## Searching among crystals of three elements for a chosen elastic constant C12

To find which of 11 crystals of three elements reaches an elastic constant C12 of 165 GPa within 5 GPa, candidates are calculated in turn with PET-OMat-S in UPET. The volume per atom of each candidate is already known from earlier calculations and is listed in the table below.

<table>
<tr><th>candidate</th><th>volume per atom (Å³)</th></tr>
<tr><td>GaIn2As3 (P3m1)</td><td>27.75</td></tr>
<tr><td>TiTaO4 (P-42_1m)</td><td>11.49</td></tr>
<tr><td>CuBiTe2 (R3m)</td><td>33.39</td></tr>
<tr><td>ZrHfNi6 (P-6m2)</td><td>12.95</td></tr>
<tr><td>Fe4CoPd5 (P4/mmm)</td><td>13.69</td></tr>
<tr><td>Ba2MgTe3 (P-6)</td><td>52.44</td></tr>
<tr><td>BAsO4 (I-4)</td><td>12.03</td></tr>
<tr><td>Ta2PdO6 (P4_2/mnm)</td><td>12.41</td></tr>
<tr><td>Ge2TeS (P4/mmm)</td><td>24.02</td></tr>
<tr><td>Ta3NbCo8 (P3m1)</td><td>12.65</td></tr>
<tr><td>YMnS3 (cubic perovskite)</td><td>19.36</td></tr>
</table>

Previous work on crystals of three elements indicates that a larger volume per atom usually accompanies a lower elastic constant C12. This relation helps decide which candidate to try next.

The first calculation, for YMnS3, yields an elastic constant C12 of 33 GPa.

As the result falls short of the target, we turn to a crystal with a smaller volume per atom, namely TiTaO4 (11.49 Å³), which yields 199 GPa.

A straight line through the last two results puts the target at a volume per atom of about 13.10 Å³. Of the candidates left, ZrHfNi6 (12.95 Å³) comes nearest, and it gave 127 GPa.

To raise the value toward the target, we move to a smaller volume per atom with Ta2PdO6, whose volume per atom is 12.41 Å³. Its result is 163 GPa.

This crystal is therefore the one that was looked for, and the search ends here.